The question was which of 12 films that contain gallium comes to a surface energy of 0.518 J/m², within 0.080 J/m². I calculated the surface energy one candidate at a time with PBEsol in VASP. Each candidate's mean nearest-neighbour distance was already available from earlier calculations, and the table below lists them.

```
candidate,crystal structure,film,mean nearest-neighbour distance (Å)
Al2GaN3(010),Imm2,18.7 Å,1.879
AlGa2As2N(100),Imm2,3.7 Å,2.133
Ga5Sb4As(010),Cm,6.4 Å,2.569
Al4GaP5(100),I-4,13.0 Å,2.326
Ga2NiPt(110),P4/mmm,8.5 Å,2.498
Sc2AlGa3N6(10-10),P31m,14.8 Å,1.928
AlGaInN3(001),P2_1,14.7 Å,1.917
AlGa5N6(10-10),P31m,9.5 Å,1.884
GaP(11-20),wurtzite,15.3 Å,2.333
GaSb(110),zinc blende,13.0 Å,2.638
Sc3Ga2N5(100),C2/m,18.0 Å,2.088
GaInSb2(100),Pmn2_1,4.4 Å,2.653
```

Among films that contain gallium, a larger mean nearest-neighbour distance has mostly gone with a lower surface energy in earlier results, which helped decide which candidate to try. I started with Sc2AlGa3N6(10-10), whose surface energy came out at 1.542 J/m². This was too high, which called for a larger mean nearest-neighbour distance. I chose GaP(11-20) at 2.333 Å, and the result was 0.786 J/m². From a straight line through the last two results I estimated a mean nearest-neighbour distance of about 2.477 Å, and Ga2NiPt(110), at 2.498 Å, was the closest one still untried. Its result was 0.946 J/m². Contrary to the rule of thumb, Ga2NiPt(110) took the value further from the target, which shows that the mean nearest-neighbour distance does not decide everything. The search went on nonetheless. To bring the value down, the next candidate needed a larger mean nearest-neighbour distance, so I took GaInSb2(100) (2.653 Å), which gave 0.381 J/m². A straight line through the last two results puts the target at a mean nearest-neighbour distance of about 2.615 Å. Of the crystals left, GaSb(110) comes nearest, at 2.638 Å, and it gave 0.564 J/m². That makes this crystal the one being looked for, and the search stops here.